### ZnSnO2 (P4mm): matching a target density by adjusting the pressure

Using VASP with rev-vdW-DF2, we search for the pressure at which ZnSnO2 (P4mm) has a density of 5.212 g/cm³, to within 0.050 g/cm³. Runs can be done at 0, 2, 4 and 6 GPa, but not at any setting in between or beyond.

At 6 GPa, the first result is 6.203 g/cm³. Physics helps here: pressure raises the density. As the current value is too high, we move to 2 GPa. The result is 5.656 g/cm³. From a straight line through the two latest results, the target should be reached at about -1.2 GPa. Running at 0 GPa, the nearest option, gives 5.203 g/cm³. That meets the target of 5.212 g/cm³. The search is complete after three runs.